The aim is to identify which of 13 crystals of space group Pm-3m has a transverse speed of sound of 1.993 km/s, within 0.080 km/s. The transverse speed of sound is calculated for one candidate at a time with PBEsol in VASP 6.6.1. For each candidate, the mean nearest-neighbour distance has been obtained in earlier calculations. These values are listed here.

| candidate | mean nearest-neighbour distance (Å) |
|---|---|
| Sc3InO | 2.38 |
| Ba4TeS3 | 3.26 |
| Sc3TiN4 | 2.20 |
| ScPb3Se4 | 2.98 |
| RbK3Br4 | 3.32 |
| Sr4Te3O | 3.20 |
| CaZn3O4 | 2.21 |
| Cs3NaCl4 | 3.36 |
| Sr4Te3Se | 3.26 |
| CdPb3Se4 | 3.00 |
| GaFe3C | 2.01 |
| La3YAs4 | 3.01 |
| ScRh3B | 2.20 |

For crystals of space group Pm-3m, earlier results indicate that the transverse speed of sound is mostly lower where the mean nearest-neighbour distance is larger. The candidates are chosen on this basis. The search begins with CaZn3O4, giving 3.683 km/s. As the last result is too high, ScPb3Se4, with a larger mean nearest-neighbour distance (2.98 Å), was calculated next and gave 1.772 km/s. As the last result is too low, Sc3InO, with a smaller mean nearest-neighbour distance (2.38 Å), was calculated next and gave 3.675 km/s. The range from 2.38 Å to 2.98 Å is indicated for the mean nearest-neighbour distance of the wanted crystal by the results so far and by the rule used to guide the search. No untried candidate is found in that range, so the search is closed without a result. The closest value obtained was that of ScPb3Se4, 1.772 km/s.